Target: mean nearest-neighbour distance of 2.5784 Å for TiSe2 (single layer), within 0.0030 Å. Setting to vary: biaxial strain in its plane. Calculations with PET-MAD-S 1.6 in UPET 0.3.1. The available settings are -3, -1.5, 0, +1.5 and +3 %. Nothing in between can be run.

At 0 % the value is 2.5544 Å. The result is too low. From physics, stretching a crystal usually moves its atoms apart. So the search goes to +3 %. It gives 2.5803 Å. The result is within the tolerance. The search is finished after two runs. Interpolation puts exactly 2.5784 Å at roughly +2.78 %.